# Among crystals of space group I-4m2, one crystal with the wanted elastic constant C44

The task is to find, among 11 crystals of space group I-4m2, one whose elastic constant C44 equals 51.1 GPa to within 3.0 GPa. Candidates are calculated one after another with PBE, using SIESTA 5.4.2. Earlier calculations provide the volume per atom of each candidate, as listed below.

```
candidate  volume per atom (Å³)
ZnCd2Te3                  34.40
GaTlF4                    18.98
AlIn2As3                  27.80
MgCd2Te3                  35.93
Al3As2P                   22.94
Al2GaSb3                  30.54
AlGa2Sb3                  30.47
Al2GaAs3                  24.07
Si4SnC5                   11.70
HfSi2SnO8                 11.15
Ga3As2P                   23.20
```

Previous results for crystals of space group I-4m2 reveal that the volume per atom and the elastic constant C44 tend to move in opposite directions, those with a larger volume per atom mostly having a lower elastic constant C44. This helps to narrow the search. The search starts with Si4SnC5, which gives 184.7 GPa. Since the value is too high, the next candidate should have a larger volume per atom. MgCd2Te3, with 35.93 Å³, gives 17.1 GPa. The target should lie near a volume per atom of 31.01 Å³, by a straight line through the last two results. Al2GaSb3 has 30.54 Å³, the nearest value left. The calculation gives 36.8 GPa. A linear estimate from the last two results gives a volume per atom of about 26.63 Å³. AlIn2As3 is nearest among those left. Its volume per atom is 27.80 Å³, and it gives 37.3 GPa. Too low, then. Moving to a smaller volume per atom leads to Al2GaAs3 (24.07 Å³), for which the calculation returns 51.0 GPa. That matches the target of 51.1 GPa, so this crystal is the one being looked for.